This entry looks for the strain along [110] under uniaxial stress at which Zr2Nb2N3 (I4/mmm) has a mean nearest-neighbour distance of 2.1729 Å, within 0.0006 Å. The runs use PBE in Quantum ESPRESSO. Only 0, +1.2, +2.4 and +3.6 % can be used as settings.

At +1.2 %, the first result is 2.1801 Å. Too high. A single run cannot show the direction, so +3.6 % is tried next. It gives 2.1725 Å. The result meets the target within the tolerance. No further runs are needed.